### Searching crystals of space group R3 for a chosen band gap

Among 10 crystals of space group R3, we look for a band gap of 7.125 eV with a tolerance of 0.100 eV. The band gap of each candidate is calculated with HSE06 in VASP, one at a time. Before these calculations, the structures had been relaxed with PBE, which is a different method. We already know the mean atomic mass of each candidate. These values are listed here.

| candidate | mean atomic mass (u) |
|---|---|
| Sc2SnPbO6 | 51.18 |
| MnSnTe3 | 111.29 |
| ZrMn2SnO6 | 41.58 |
| InFe2BiO6 | 53.15 |
| Mg2SiSnO6 | 29.14 |
| ScAl3O6 | 22.19 |
| LaAl2GaO6 | 35.86 |
| LaScBi2O6 | 69.78 |
| AlGa2InO6 | 37.72 |
| Ti2MnNiO6 | 30.54 |

Earlier results for crystals of space group R3 show that those with a higher mean atomic mass mostly have a smaller band gap. This rule guides the choice of the next candidate.

First, ZrMn2SnO6 is calculated. The result is a band gap of 3.399 eV. To raise the result, we choose a lower mean atomic mass. The candidate ScAl3O6 (22.19 u) gives 7.084 eV. This crystal meets the target of 7.125 eV within the tolerance. The search ends here, after two runs.